Screening crystals of space group Cm for a target longitudinal speed of sound

One of 12 crystals of space group Cm is wanted whose longitudinal speed of sound is 8.8 km/s within 0.1 km/s. The longitudinal speed of sound comes from SevenNet-0 runs in SevenNet, one crystal per run. The candidates and their known mean atomic mass:

| candidate | mean atomic mass (u) |
|---|---|
| MgCd4HgSeS5 | 76.15 |
| In6SbAs4P | 95.11 |
| Y3Al3In2N8 | 43.09 |
| MgZn2Cd3O6 | 49.02 |
| Al6SbAs4P | 51.19 |
| NiPd2Sb4 | 108.37 |
| YSc3ZrHfO10 | 40.84 |
| YAl2Ga2InN6 | 40.10 |
| MgZn2CdTe4 | 97.23 |
| AlGa7SbP7 | 53.35 |
| MgCo3O4 | 33.14 |
| TiSiC2 | 24.99 |

Guide for the choice: in earlier results for crystals of space group Cm, the longitudinal speed of sound was mostly lower where the mean atomic mass was higher.

The first candidate is MgCd4HgSeS5, with a longitudinal speed of sound of 3.8 km/s. Since that is too low, TiSiC2, with a lower mean atomic mass of 24.99 u, is next. Result: 8.8 km/s. This is the crystal that was looked for. Total: two runs.